### Screening of crystals that contain oxygen by longitudinal speed of sound

Task: among 9 crystals that contain oxygen, find one with a longitudinal speed of sound of 4.1 km/s ± 0.1 km/s. Candidates are calculated one by one with MACE-MPA-0 in MACE. For every candidate the mean atomic mass is known beforehand. It is given below.

```
candidate           structure  mean atomic mass (u)
RbAsO3       cubic perovskite                 41.68
YAs3O8                     Cm                 36.81
GaInO3                    R32                 46.51
MnGeO3                    R3c                 35.11
SrCaRu2O6                Amm2                 42.58
ZrCdO3                    R32                 50.33
Zn4Ga2O7             P6_3/mmc                 39.46
Ba4PbO5                  I4/m                 83.65
Ca12SiSn3O4             Im-3m                 46.46
```

For crystals that contain oxygen, a higher mean atomic mass has mostly been found together with a lower longitudinal speed of sound in earlier results. The next candidate was selected on this basis. First run, Ca12SiSn3O4: longitudinal speed of sound 5.9 km/s. To bring the value down, Ba4PbO5 is calculated (mean atomic mass 83.65 u, higher): 4.2 km/s. With this result the search ends, since this crystal is the one being looked for.